Candidate by candidate, HSE06@PBE calculations in GPAW 26.7.0 test 13 crystals of three elements for a band gap within 0.200 eV of 2.581 eV. Before these calculations, PBEsol relaxes the crystal structures. Below, each candidate appears with its known mean atomic mass.

```
candidate                 mean atomic mass (u)
Si2SeS3 (C2)                                39
Ga3InN4 (Amm2)                              48
Cs2IF (P4/mbm)                             103
SrCO3 (R-3c)                                30
Sr2TeSe (P4/mmm)                            95
Na2MoO4 (spinel)                            29
AlGa5As6 (Pmm2)                             69
Ga3InP4 (Pmm2)                              56
Zn2SO (Cm)                                  45
Li6MgCl8 (Fm-3m)                            23
KBaF3 (cubic perovskite)                    47
Si3SnO8 (Fmm2)                              28
CdSeO3 (Pnma)                               48
```

The search draws on a trend in earlier results for crystals of three elements. Those with a higher mean atomic mass mostly show a smaller band gap.

Li6MgCl8 goes first, with a band gap of 7.562 eV. Since the value lies above the target, we choose Sr2TeSe for its higher mean atomic mass, 95 u. Its result is 2.631 eV. This is the crystal the search is after, found after two runs.